# Finding the pressure that gave Se (R-3) a set density

Aim of this series: the pressure giving Se (R-3) a density of 5.8 g/cm³ within 0.1 g/cm³, found from runs with HSE06+D3 in VASP 6.6.1. Runs were possible only at 0, 1.5, 3 and 4.5 GPa.

Started at 0 GPa. Result: 4.4 g/cm³. The value so far was too low. Since pressure raises the density, the next run used 3 GPa, on the side this pointed to, and gave 5.4 g/cm³.

A linear estimate placed the target at about 4.2 GPa. The run was made at 4.5 GPa instead, as the nearest possible setting, and gave 5.7 g/cm³. Target reached at 4.5 GPa with 5.7 g/cm³, after three runs.